Finding the thickness of a hydrogen-capped film with (111) faces that gives Si (diamond) a chosen electron affinity

Problem: find the thickness of a hydrogen-capped film with (111) faces for which the calculated electron affinity of Si (diamond) lies within 0.02 eV of 3.39 eV. Method: LAK, in VASP 6.6.1. The atomic positions and cell shapes come from an earlier relaxation with PBEsol. Only the following settings are available for runs: 6.3, 9.4, 12.6 and 15.7 Å.

The run at 15.7 Å comes first and gives 3.54 eV.

The result at the extreme setting exceeds the target, which leaves settings on a single side. Of these, 12.6 Å is the next to run, and it returns 3.48 eV.

The change was in the right direction but too small. Going further, to 6.3 Å, we find 3.19 eV.

Since the target falls between the values at 6.3 Å and 12.6 Å, the next run is at 9.4 Å, in between. The result is 3.39 eV.

That is within the tolerance, and the search is complete.

Here is the full list of runs from this exercise, kept in the order of calculation.

\begin{tabular}{lr}
\hline
thickness (Å) & electron affinity (eV) \\
\hline
15.7 & 3.54 \\
12.6 & 3.48 \\
6.3 & 3.19 \\
9.4 & 3.39 \\
\hline
\end{tabular}